Among 12 point defects in crystals that contain arsenic, which has a change in volume per atom of 0.345 %, within 0.080 %? We calculate the change in volume per atom for one candidate after another with r2SCAN in VASP 6.6.1. Values of distance to the site's neighbours for the candidates, known from earlier calculations, are given in the table.

```json
[
  {"candidate": "Ga2In2SbAs3", "crystal structure": "Amm2", "defect": "12.5% Pb", "mean distance to neighbours (Å)": 2.8042},
  {"candidate": "MgSiAs2", "crystal structure": "I-42d", "defect": "Sn-doped, cell of 32 atoms", "mean distance to neighbours (Å)": 2.5942},
  {"candidate": "Al2GaAsP2", "crystal structure": "Imm2", "defect": "Si-doped, cell of 30 atoms", "mean distance to neighbours (Å)": 2.3279},
  {"candidate": "In5As2P2N", "crystal structure": "R3m", "defect": "12.5% Se", "mean distance to neighbours (Å)": 2.7170},
  {"candidate": "AlGaSbAs", "crystal structure": "Pm", "defect": "25% Ge", "mean distance to neighbours (Å)": 2.6137},
  {"candidate": "Rb3As", "crystal structure": "P6_3/mmc", "defect": "S-doped, cell of 24 atoms", "mean distance to neighbours (Å)": 3.7840},
  {"candidate": "Tl3AsSe3", "crystal structure": "R3m", "defect": "S-doped, cell of 28 atoms", "mean distance to neighbours (Å)": 2.2395},
  {"candidate": "ZnSnAs2", "crystal structure": "I-42d", "defect": "6.25% S", "mean distance to neighbours (Å)": 2.5484},
  {"candidate": "Mg4AsBr3Cl2", "crystal structure": "P-62m", "defect": "S-doped, cell of 30 atoms", "mean distance to neighbours (Å)": 2.3940},
  {"candidate": "Al3As2P", "crystal structure": "I-4m2", "defect": "S-doped, cell of 30 atoms", "mean distance to neighbours (Å)": 2.4495},
  {"candidate": "Ta4As3P", "crystal structure": "C2", "defect": "Sb-doped, cell of 32 atoms", "mean distance to neighbours (Å)": 2.7107},
  {"candidate": "CaCo2As2", "crystal structure": "I4/mmm", "defect": "Ni-doped, cell of 25 atoms", "mean distance to neighbours (Å)": 2.3539}
]
```

The choice is guided by a trend seen in earlier results for point defects in crystals that contain arsenic: a larger distance to the site's neighbours mostly comes with a larger change in volume per atom. For S-doped Tl3AsSe3, the first candidate, the calculation gives −0.577 %. The result falls short of the target. We therefore choose AlGaSbAs with 25% Ge, whose distance to the site's neighbours is larger (2.6137 Å), and obtain 1.031 %. A linear estimate based on the last two runs points to a distance to the site's neighbours of about 2.4541 Å. S-doped Al3As2P, at 2.4495 Å, is the nearest remaining choice and gives −0.544 %. Linear estimate from the last two points: a distance to the site's neighbours of about 2.5422 Å. The closest remaining candidate is ZnSnAs2 with 6.25% S, at 2.5484 Å, which gives 0.296 %. Since this agrees with the target 0.345 %, the crystal sought has been found.